For Cr2GaCo (Heusler), the change in volume per atom should reach −3.79 %, within 0.10 %. The task is to find the pressure at which this happens. Each run is an RPBE calculation in VASP. We were limited to runs at 1.5, 3, 4.5 and 6 GPa.

A first run is made at 1.5 GPa. It gives −1.06 %. A value above the target at the end of the range leaves only one direction open. The run with 4.5 GPa comes next and gives −2.95 %.

A linear estimate from the last two runs puts the target near 5.8 GPa. The closest setting I can use is 6 GPa. The result there is −3.82 %. This is within the tolerance. The search is complete.